Using VASP at the r2SCAN+rVV10 level, we searched for the share of Mg replaced by Zn giving MgO (rock salt) a band gap of 1.6 eV, within 0.1 eV. The geometries used here come from an earlier relaxation with PBEsol. The settings open to us are limited to 0, 25, 50, 75 and 100 %.

Starting at 25 %, we obtain 3.0 eV. That is too high, and one run does not show which way to go, so we tried 75 % next, which gives 1.8 eV. The result moved towards the target without reaching it. Going further, to 100 %, gives 1.5 eV. That falls within the tolerance, which ends the search after three runs.

All runs are collected in the following table, in the order in which they were performed.

```
share replaced (%)  band gap (eV)
25                            3.0
75                            1.8
100                           1.5
```